Here we want to know what biaxial strain in the (001) plane brings the in-plane stress of Cu2Hg3Pt3 (P4mm) to -1.203 GPa, within a tolerance of 0.100 GPa. Each step is a calculation with PBEsol using VASP 6.6.1. Before you choose, check which settings are available. The calculations exist only for -1, -0.5, +0.5 and +1 %.

To begin, a run at -0.5 % yields -0.561 GPa.

So far the value is too high. Since more stretching needs more tensile stress, the next setting should lie on the side this points to, so we try -1 %. It gives -1.142 GPa. Since this lies within the tolerance, no further runs are needed.